# Volume per atom of Fe2CoNi (P2/m) as a function of biaxial strain in the (100) plane

Sought: the biaxial strain in the (100) plane that gives Fe2CoNi (P2/m) a volume per atom of 11.045 Å³, within 0.020 Å³. All runs were made with EAM in LAMMPS. No settings other than -2.4, -1.6, -0.8 and 0 % were considered in the calculations.

The search is started at 0 %, where 11.430 Å³ is obtained. The next run used -1.6 %, which gave 11.170 Å³. This setting was chosen on the side indicated by physics, since stretching a crystal usually gives it more volume and the preceding value was too high. The target is estimated at about -2.37 % by a straight line through the two latest runs. The nearest setting that can be used is -2.4 %, and it gives 11.046 Å³. The deviation from the target is within the tolerance. The search was therefore closed.